**Tuning the mean nearest-neighbour distance of BiTe (P-3m1) by shear strain between [0001] and [1-100]**

For BiTe (P-3m1), the shear strain between [0001] and [1-100] is varied until the mean nearest-neighbour distance comes within 0.0010 Å of 3.0755 Å, with each setting calculated in MACE at the MACE-MPA-0+D3(BJ) level. Only the settings 0, +1.5, +3 and +4.5 % are available for runs.

The first run is made at +1.5 % and gives 3.0924 Å. The result is too high, and one run does not show which way the setting should be changed. A second run is therefore made at 0 %, giving 3.1004 Å. The last two runs are joined by a straight line, which meets the target at roughly +4.7 %. A run at +4.5 %, the nearest available setting, yields 3.0748 Å. The target is met at +4.5 %, where the value is 3.0748 Å. The search required three runs.